## Pd (fcc): the pressure required for a prescribed volume per atom

For Pd (fcc), we searched for the pressure yielding a volume per atom of 14.890 Å³ within 0.020 Å³, with each run calculated at the r2SCAN level in GPAW. Runs can be carried out only at 0, 1.5, 3 and 6 GPa, with no intermediate settings.

A first calculation at 6 GPa gives a value of 14.575 Å³.

It is known that pressure lowers the volume per atom. As the value reached so far is too low, the search moves to the side this points to, where 1.5 GPa gives 14.894 Å³.

The value is within the tolerance, which ends the search.